### BN (P-6m2): steering its band gap with the strain along [1-100] under uniaxial stress

Which strain along [1-100] under uniaxial stress brings the band gap of BN (P-6m2) to 4.062 eV, give or take 0.010 eV? Runs with LDA in SIESTA 5.4.2 settle it. The structures themselves come from an earlier relaxation with r2SCAN+rVV10. The available runs cover 0, +1, +2 and +3 % and nothing in between.

We start at 0 % and obtain 4.182 eV. An extreme setting was tried first, and the result was too high. The settings on the far side of it do not exist, so the search turns to +1 %. This run gives 4.130 eV. Treating the change between the last two runs as linear, we expect the target near +2.3 %. The run at +2 %, the nearest available, gives 4.084 eV. The result is closer, but not yet at the target, so we continue to +3 % and get 4.031 eV. Between +2 % and +3 %, neighbours among the available settings, the results bracket the target of 4.062 eV without either landing inside the tolerance. +2 % comes closest, at 4.084 eV. Linear interpolation places the target at about +2.4 %.

The table below lists every run described above, in the order in which it was made.

```json
[
  {"strain (%)": 0, "band gap (eV)": 4.182},
  {"strain (%)": 1, "band gap (eV)": 4.130},
  {"strain (%)": 2, "band gap (eV)": 4.084},
  {"strain (%)": 3, "band gap (eV)": 4.031}
]
```